A crystal with a minimum direct gap of 0.34 eV, within 0.04 eV, was sought among 10 crystals of space group P-6m2. The minimum direct gap was calculated for one candidate after another with LDA in SIESTA.

The table below gives the formation energy for each candidate, as obtained in earlier calculations.

\begin{tabular}{lr}
\hline
candidate & formation energy (eV/atom) \\
\hline
Ga4PN3 & 0.117 \\
SiSn & 0.131 \\
Mo2Te3Se & -0.357 \\
SiSnC2 & 1.185 \\
GaInTeSe & -0.406 \\
GaSe & -0.569 \\
WSeS & -0.805 \\
Na6BiSb & -0.458 \\
Ca2TeSe & -1.899 \\
CdZnS2 & -0.609 \\
\hline
\end{tabular}

For crystals of space group P-6m2, a higher formation energy has been found in earlier results to go mostly with a smaller minimum direct gap. The choice was guided by this.

For SiSn, the first candidate, the minimum direct gap came out as 0.24 eV.

Too low, so the search moved to a lower formation energy, choosing Ga4PN3 at 0.117 eV/atom. It gave 0.33 eV.

With this value the target of 0.34 eV is reached within the tolerance, and this crystal was taken as the answer after two runs.